### Pressure as a route to a target lattice parameter a in Sr2MgReO6 (Fm-3m)

Calculations with PET-OMat-S in UPET 0.3.1 serve to find the pressure that brings the lattice parameter a of Sr2MgReO6 (Fm-3m) to 7.9204 Å, to within 0.0200 Å. Calculations are available only at 0, 5, 10 and 20 GPa, so the answer must be chosen from these settings.

The first run, at 0 GPa, gives 7.9751 Å. It is known that pressure usually shortens the lattice parameters. The present value is too high, so the search moves to 10 GPa and obtains 7.8046 Å.

The last two points, joined by a straight line, meet the target at roughly 3.2 GPa. The closest available setting is 5 GPa, with a result of 7.8828 Å. The search ends without a match. Neighbouring settings 0 GPa and 5 GPa give results on either side of 7.9204 Å, neither within the tolerance. Of the two, 5 GPa comes closest with 7.8828 Å. Interpolating linearly between them gives about 3.0 GPa for the target.